The task: find which of 10 crystals of two elements reaches a maximum atomic spin moment of 3.4 μB, within 0.1 μB, calculating one candidate at a time with LDA in FLEUR. These calculations use structures previously relaxed with PBE. For each candidate, the density of states near the Fermi level is known from earlier calculations:

```
candidate             DOS within 0.2 eV of the Fermi level (states/eV per atom)
Ni3Pd (Cmmm)                                                                1.7
Fe2Ni (antifluorite)                                                        1.3
Co2Ru (CdI2 type)                                                           1.5
Ni3Pt (Cu3Au type)                                                          1.8
FePt (P4/mmm)                                                               0.7
FeCo (C2/m)                                                                 1.1
MnPd (R-3m)                                                                 0.8
GaNi3 (Cu3Au type)                                                          1.1
MnBi (NiAs type)                                                            0.6
VO2 (I4_1/amd)                                                              0.7
```

For crystals of two elements, earlier results link a higher density of states near the Fermi level to lower values of maximum atomic spin moment in most cases, which guides the choice of candidate.

The search starts with GaNi3: 0.2 μB. The value is too low, so FePt is tried next for its lower density of states near the Fermi level of 0.7 states/eV per atom. It gives 2.8 μB. A linear estimate from the last two results points to a density of states near the Fermi level of about 0.6 states/eV per atom. The nearest remaining candidate is MnBi, at 0.6 states/eV per atom, which gives 3.4 μB. This is the crystal that was looked for, and the search ends.